The aim was to find, among 10 films with (100) faces that contain silicon, a crystal whose surface energy is 1.965 J/m² to within 0.040 J/m². Each candidate was calculated separately using PBE in CP2K. Earlier calculations provide the mean nearest-neighbour distance for every candidate, as shown in the following table.

| candidate | crystal structure | film | mean nearest-neighbour distance (Å) |
|---|---|---|---|
| TiNbSi2(100) | Immm | 5.4 Å | 2.5830 |
| PtSi(100) | Pnma | 8.4 Å | 2.4060 |
| ZrSiO4(100) | I-4m2 | 3.7 Å | 1.7748 |
| CoNiSi2(100) | P2_1 | 4.4 Å | 2.2924 |
| HfNi2Si2(100) | I4/mmm | 5.6 Å | 2.3467 |
| TiSi(100) | Pnma | 16.3 Å | 2.4734 |
| PdPtSi(100) | I-4m2 | 10.1 Å | 2.4488 |
| ZrSiS(100) | P4/nmm | 5.3 Å | 2.5552 |
| ZrNiSi2(100) | Pmn2_1 | 5.8 Å | 2.4512 |
| Hf2Si3Ge(100) | C2 | 8.8 Å | 2.6100 |

The choice of the next candidate is guided by earlier results for films with (100) faces that contain silicon, in which a larger mean nearest-neighbour distance mostly coincided with a higher surface energy. The first candidate is ZrSiO4(100), with a calculated surface energy of 0.597 J/m². Since the result is below the target, I chose a crystal with a larger mean nearest-neighbour distance, namely PtSi(100) (2.4060 Å), which gave 1.582 J/m². The value is too low. Moving to a larger mean nearest-neighbour distance, the next candidate was TiNbSi2(100), with 2.5830 Å, and it gave 1.948 J/m². This crystal is therefore the one that was sought.